Choosing from crystals that contain nitrogen by minimum direct gap

Which of 11 crystals that contain nitrogen has a minimum direct gap of 1.77 eV, within 0.20 eV? I calculated the minimum direct gap for one candidate at a time, using rSCAN in Quantum ESPRESSO 7.5. The crystal structures had been relaxed with PBEsol before these calculations.

The table gives the known mean atomic mass of each candidate.

| candidate | structure | mean atomic mass (u) |
|---|---|---|
| BN | wurtzite | 12 |
| LiFeN | P6_3mc | 26 |
| MgBe2N2 | P-3m1 | 14 |
| ScAlN2 | P-3m1 | 25 |
| YNbSN2 | P-6m2 | 48 |
| Be2CdN2 | P-3m1 | 32 |
| Y6ScAlN8 | P2/m | 45 |
| SrSi6N8 | Imm2 | 25 |
| CaSi6N8 | Imm2 | 21 |
| AlN | wurtzite | 20 |
| Si3N4 | I-43d | 20 |

For crystals that contain nitrogen, earlier results show a smaller minimum direct gap mostly in those with a higher mean atomic mass. The search follows this.

The first candidate is Si3N4, with a minimum direct gap of 4.89 eV. That is too high, so the next candidate has a higher mean atomic mass: Be2CdN2, at 32 u. It gives 1.88 eV. This crystal is the one being sought, so the search ends after two runs.